A target ionisation energy among films that contain barium

The question now is which of 13 films that contain barium has an ionisation energy of 6.13 eV, to within 0.20 eV. I calculate the ionisation energy with PBEsol in VASP, one candidate at a time. The table below lists the band gap of every candidate, taken from earlier calculations.

```
candidate         crystal structure                     film  band gap (eV)
BaGa2As2(010)                P2_1/c                    4.9 Å            0.6
BaCl2(10-10)                      –  14 Å, Cl at the surface            4.6
Ba2PCl(11-20)                  R-3m                    9.2 Å            1.2
Ba2Sn(010)                     Pnma                   11.1 Å            0.2
BaSrO4(100)                  Pmn2_1                    7.6 Å            2.4
Ba2YTaO6(110)                 Fm-3m                    6.0 Å            2.3
BaSrCl4(101)                 P4/mmm                   12.3 Å            5.1
BaAlAgH6(110)                 F-43m                    8.1 Å            1.0
BaSeS3(100)                  P2_1/m                   10.9 Å            1.1
BaSrHfTiO6(100)                 I-4                   11.4 Å            2.8
Ba2Ag2BiP(11-20)              P-6m2                    4.7 Å            0.6
Ba2S3(110)                   I4_1md                    4.2 Å            1.7
BaCdAsF(100)                 P4/nmm                    8.8 Å            1.0
```

For films that contain barium, I know from earlier results that the ionisation energy mostly rises with the band gap. Where I need a higher ionisation energy, I pick a candidate whose band gap is larger.

The first candidate is Ba2Sn(010). It gives 2.48 eV. Too low, then. I move to BaCl2(10-10), whose band gap is larger at 4.6 eV, and get 6.86 eV. The result is too high. The next candidate should have a smaller band gap, so I take BaSrHfTiO6(100), with 2.8 eV, and obtain 6.10 eV. That meets the target 6.13 eV within the tolerance, so the search ends with this crystal.